Finding the strain along [1-100] under uniaxial stress that gives Re (hcp) a target uniaxial stress

The aim is to find the strain along [1-100] under uniaxial stress at which Re (hcp) has a uniaxial stress of -8.0 GPa (tolerance 0.7 GPa). Calculations were run with PBE in VASP 6.6.1. The available settings are limited to -1.6, -0.8, +0.8 and +1.6 %.

Starting at +0.8 %, the value obtained is 3.5 GPa. It is known that more stretching needs more tensile stress. As the value at this point was too high, -1.6 % was chosen next and returned -7.9 GPa. As this is close enough to the target of -8.0 GPa, no further runs were needed.